The target was a density of 4.96 g/cm³, within 0.01 g/cm³, for MgZn3O4 (P3m1), to be reached by choosing the biaxial strain in the (0001) plane. The calculations were done with PET-MAD-S 1.6 in UPET. No runs were possible at settings other than -1, -0.5, 0, +0.5 and +1 %.

The first calculation was done at 0 % and gave 5.00 g/cm³. At this point the result was too high. It is known that stretching a crystal usually lowers its density, so the search moved to +0.5 %. This gave 4.98 g/cm³. A linear estimate from the last two runs put the target at about +1.00 %, so the next run was at +1 %, the closest setting available. It gave 4.96 g/cm³. This met the target within the tolerance. In all, three runs were made.

The table below lists all runs described above, in the order in which they were made.

| strain (%) | density (g/cm³) |
|---|---|
| 0 | 5.00 |
| 0.5 | 4.98 |
| 1 | 4.96 |